The target is a surface energy of 0.7 J/m² within 0.1 J/m². Candidates are 13 films with (10-10) faces, calculated successively with PBE in Quantum ESPRESSO. Previously calculated mean nearest-neighbour distances of the candidates are given below.

```
candidate,crystal structure,film,mean nearest-neighbour distance (Å)
Ru(10-10),hcp,14.1 Å,2.64
NbMnP2(10-10),P-3m1,8.6 Å,2.39
ZrHf2C3(10-10),P-3m1,5.7 Å,2.14
ScGaN2(10-10),R-3m,3.6 Å,1.97
In3Ag2(10-10),P-3m1,4.1 Å,2.92
ZnCo(10-10),P6/mmm,7.1 Å,2.45
Ti2O(10-10),CdI2 type,10.3 Å,2.08
NaHg2(10-10),P6/mmm,17.9 Å,3.14
LiAg(10-10),NiAs type,10.2 Å,2.73
Zr2CN(10-10),P-3m1,11.2 Å,2.27
Sc2Al(10-10),P6_3/mmc,12.7 Å,2.88
AlInSe3(10-10),R32,5.9 Å,2.43
Zr2BC(10-10),R-3m,3.9 Å,2.28
```

The choice is guided by earlier results for films with (10-10) faces: those with a larger mean nearest-neighbour distance mostly have a lower surface energy. We start with NaHg2(10-10), whose surface energy comes out as 0.4 J/m². This is too low, so a crystal with a smaller mean nearest-neighbour distance follows: In3Ag2(10-10) (2.92 Å), giving 0.6 J/m². This crystal fulfils the requirement, and the search is complete after two runs.